# Finding the share of In replaced by Ga that gives In2AsN (Pmc2_1) a wanted formation energy

Question: what share of In replaced by Ga gives In2AsN (Pmc2_1) a formation energy of 0.0156 eV/atom, within 0.0020 eV/atom? Runs at several settings with PET-OMat-S in UPET 0.3.1 answer it. The available settings are 0, 25, 50, 75 and 100 %. Runs at other values are not possible.

We start at 0 % and obtain 0.0186 eV/atom. First run: extreme setting, value too high. Only the settings on one side remain, so 50 % comes next. Result: -0.0288 eV/atom. With the target between the values at 0 % and 50 %, the next calculation is at 25 %. It gives 0.0109 eV/atom. The best that the available settings offer is 0 %, with 0.0186 eV/atom, and that is still outside the tolerance. The target 0.0156 eV/atom lies between the results for the neighbouring settings 0 % and 25 %. A straight line through those two results crosses the target at about 10 %.